Aim of this series: the biaxial strain in the (0001) plane giving ScInO3 (P6_3/mmc) a band gap of 2.29 eV within 0.01 eV, found from runs with WC in SIESTA 5.4.2. Structures used here came from an earlier relaxation with PBEsol. Settings available for the runs: -1, -0.5, 0, +0.5 and +1 %. Nothing in between could be run.

Started at +0.5 %. Result: 2.23 eV. Since the value was too low and one run gave no direction, the next run was placed at −0.5 %. Result: 2.36 eV.

Fitting a straight line to the last two runs gave about +0.04 %. The closest setting on hand, 0 %, was run next and gave 2.30 eV. This result was close enough to the target of 2.29 eV, within the tolerance, and the search was finished.